Search over pressure for a target lattice parameter c of Al4SbAs3 (R3m)

At which pressure does the lattice parameter c of Al4SbAs3 (R3m) reach 40.679 Å, within 0.070 Å? Calculations with PBE in VASP are used to find it. Runs are possible at 0, 2, 4 and 8 GPa only.

At 2 GPa, the result is 40.238 Å. Pressure usually shortens the lattice parameters. With the value too low, 0 GPa is the next setting, and it yields 40.637 Å. That meets the target of 40.679 Å. Search complete.